Search among crystals of space group Cm for a target mean nearest-neighbour distance

A search was made among 14 crystals of space group Cm for a mean nearest-neighbour distance of 2.57 Å, within 0.03 Å, with each candidate calculated in turn using SevenNet-0 in SevenNet. For all candidates, the mean atomic mass was available beforehand. The values are listed below.

\begin{tabular}{lr}
\hline
candidate & mean atomic mass (u) \\
\hline
In4Ni3Cu2Ag2Pd5 & 94.39 \\
Hf2TiPb3O9 & 78.03 \\
ZnCd4HgS6 & 75.66 \\
Mg6Te3SeS2 & 55.98 \\
AlBSbN & 43.39 \\
Al3In2BN6 & 33.79 \\
ZnGaAgSe3 & 79.98 \\
Ta2O5 & 63.13 \\
Al12SbAs2P9 & 36.42 \\
MgCo3O4 & 33.14 \\
Al6SbAs4P & 51.19 \\
Ga4InSb2As3 & 86.20 \\
Cd2CuGeO4 & 53.12 \\
YAl3In2N6 & 40.29 \\
\hline
\end{tabular}

For crystals of space group Cm, previous results indicated that the mean atomic mass and the mean nearest-neighbour distance mostly rose together, those with a higher mean atomic mass having a larger mean nearest-neighbour distance. This informed the selection.

The search began with YAl3In2N6, which gave a mean nearest-neighbour distance of 1.98 Å. To raise the result, a candidate with a higher mean atomic mass was selected, namely Hf2TiPb3O9 (78.03 u). It gave 2.09 Å. As the value fell short of the target, the next candidate was In4Ni3Cu2Ag2Pd5, whose mean atomic mass was higher at 94.39 u. The result was 2.72 Å. A straight line through the last two results put the target at a mean atomic mass of about 90.49 u. Of the candidates left, Ga4InSb2As3 came nearest, at 86.20 u, and it gave 2.55 Å. This crystal satisfied the requirement of 2.57 Å, and the search closed after four runs.